For AlSb (zinc blende), the biaxial strain in the (111) plane is adjusted until the calculated volume per atom lies within 0.08 Å³ of 31.22 Å³. All runs use PBE in Quantum ESPRESSO. The set of permitted settings is restricted to -1.2, 0, +1.2 and +2.4 %.

The first run, at 0 %, gives 30.11 Å³. The setting +2.4 % is chosen next, since the value so far is too low and stretching a crystal usually gives it more volume. The calculation at +2.4 % gives 31.21 Å³. The deviation from 31.22 Å³ is within the tolerance. The search is complete after two runs.